Which of 10 films that contain nickel has a maximum atomic spin moment of 2.8 μB, within 0.1 μB? We calculate the maximum atomic spin moment for one candidate at a time, with PBE in FLEUR. For each candidate, earlier calculations provide the density of states near the Fermi level. We list these values below.

| candidate | crystal structure | film | DOS within 0.2 eV of the Fermi level (states/eV per atom) |
|---|---|---|---|
| Fe4Ni(001) | – | 7 Å, Fe at the surface | 1.30 |
| Fe3Ni5Cu2(110) | – | 9 Å, Cu at the surface | 0.85 |
| Al3Ni5W2(110) | – | 10 Å, W at the surface | 0.87 |
| Ta5Fe4Ni6(110) | – | 11 Å, Fe at the surface | 0.90 |
| MnZnNi2(110) | – | 8 Å, Mn at the surface | 0.59 |
| Ni2Pt3(111) | – | 12 Å, Ni at the surface | 1.93 |
| ZnFeNi2(110) | – | 8 Å, Fe at the surface | 0.69 |
| MnNi2Ge(110) | Heusler | 8.2 Å | 0.67 |
| NiIr2(0001) | CdI2 type | 6.4 Å | 1.55 |
| NiAg2Pd(110) | Pmmm | 9.1 Å | 1.03 |

Among films that contain nickel, a higher density of states near the Fermi level mostly goes with a smaller maximum atomic spin moment, as earlier results show. This guides our next pick.

1. First we calculate NiAg2Pd(110). We get 0.6 μB.
2. We need a higher value, so we move to a lower density of states near the Fermi level. MnZnNi2(110) has 0.59 states/eV per atom and gives 3.8 μB.
3. The linear estimate gives a density of states near the Fermi level of about 0.73 states/eV per atom. Of the crystals left, ZnFeNi2(110) lies nearest, at 0.69 states/eV per atom. We get 3.1 μB.
4. Too high. Fe3Ni5Cu2(110) has a higher density of states near the Fermi level, 0.85 states/eV per atom. Its result is 2.8 μB.

This crystal meets the target. No further calculation is needed.